Ti2CS (P6_3/mmc): finding the pressure that gives the wanted density

This page records a search for the pressure that brings the density of Ti2CS (P6_3/mmc) to 4.88 g/cm³ (tolerance 0.01 g/cm³), using revTPSS in VASP. I have 0, 2, 4 and 8 GPa to choose from when setting up runs, and nothing in between.

I started at 2 GPa, which gives 4.74 g/cm³. The result so far is too low. Since pressure raises the density, I moved to 4 GPa, which gives 4.79 g/cm³.

The linear estimate from the last two points is about 7.6 GPa. I ran the closest available setting, 8 GPa, and got 4.88 g/cm³. This lies within the tolerance, which ends the search after three runs.